Which of 8 crystals of space group Immm has a band gap of 1.29 eV, within 0.08 eV? The band gap is calculated with LDA in GPAW, one candidate at a time. The crystal structures were relaxed beforehand with r2SCAN, a different method from the one used for these values.

We already have the mean atomic mass for all candidates, as listed here.

\begin{tabular}{lr}
\hline
candidate & mean atomic mass (u) \\
\hline
ScGa2N3 & 37.7 \\
InSb & 118.3 \\
Cd3Se2S & 87.9 \\
Pb5Se4S & 138.4 \\
Si3PbO8 & 35.0 \\
Ge3SnO8 & 38.7 \\
Hf2GeO6 & 58.4 \\
HfSi3O8 & 32.6 \\
\hline
\end{tabular}

For crystals of space group Immm, earlier results suggest that mean atomic mass and band gap move in opposite directions: a higher mean atomic mass usually means a smaller band gap. This is how the candidates are chosen. The first candidate is InSb, with a band gap of 0.00 eV. The result is too low. We move to a crystal with a lower mean atomic mass, Hf2GeO6 (58.4 u), which gives 0.66 eV. Since the value lies below the target, we take Si3PbO8, whose mean atomic mass is lower at 35.0 u. Its result is 2.04 eV. A linear estimate through the last two points gives a mean atomic mass of about 47.7 u. The remaining crystal closest to that is Ge3SnO8, at 38.7 u. It comes out at 1.27 eV. This crystal is the one that was looked for, so the search stops here.